Identifying a crystal with a given formation energy among crystals of space group Amm2

Which of the 9 crystals of space group Amm2 has a formation energy of -0.5027 eV/atom, within 0.0900 eV/atom? To answer this, candidates were calculated one after another with PW91 in GPAW 26.7.0.

The table below gives the mean nearest-neighbour distance of every candidate as known from previous calculations.

\begin{tabular}{lr}
\hline
candidate & mean nearest-neighbour distance (Å) \\
\hline
HfTiPb2O6 & 2.03 \\
GaIn3BiAs3 & 2.67 \\
Al2In2As3P & 2.49 \\
In4As3P & 2.63 \\
Zn3CdO4 & 2.00 \\
Al4As3P & 2.44 \\
HfTiSn2O6 & 1.98 \\
Al3InAs3P & 2.45 \\
AlIn3As3P & 2.53 \\
\hline
\end{tabular}

The selection relied on a trend seen in earlier results for crystals of space group Amm2, in which a larger mean nearest-neighbour distance usually accompanies a higher formation energy.

The initial candidate was Al2In2As3P, whose formation energy came out at -0.3914 eV/atom. To lower the value, a candidate with a smaller mean nearest-neighbour distance was selected. Al4As3P, with 2.44 Å, gave -0.5605 eV/atom. As the value lies within the tolerance, this is the crystal sought, found after two runs.